Screening of crystals that contain potassium for a given volume per atom

Calculations with PET-OMat-S+D3(BJ) in UPET are made for one candidate at a time to find which of 12 crystals that contain potassium has a volume per atom of 39.82 Å³ to within 1.00 Å³. Candidates and their known mean atomic masses:

```
candidate	mean atomic mass (u)
KBaI3 (R-3)	111.43
K2SrH2Br2 (P4/mmm)	46.81
K2MgSnF6 (C2/m)	33.52
KNa2CuO2 (I4mm)	30.10
KHgSb (P6_3/mmc)	120.48
K2PdCl4 (P4/mmm)	46.63
KZnP (P6_3/mmc)	45.15
K4PbI6 (Pbam)	102.27
K2NaNb3S9 (P3m1)	44.56
K4PbTeC (R3m)	71.89
KNaH2S2 (Pm)	21.37
K2MgNiF6 (P4/mmm)	27.52
```

In earlier results for crystals that contain potassium, mean atomic masses and volumes per atom mostly moved in the same direction: a higher mean atomic mass, a larger volume per atom. This trend guides the selection here.

1. The first candidate is KBaI3. Its volume per atom comes out as 50.70 Å³.
2. This is too high, so a crystal with a lower mean atomic mass is next: K4PbI6, with 102.27 u. It gives 40.50 Å³.

This is the crystal that was looked for, and the search ends.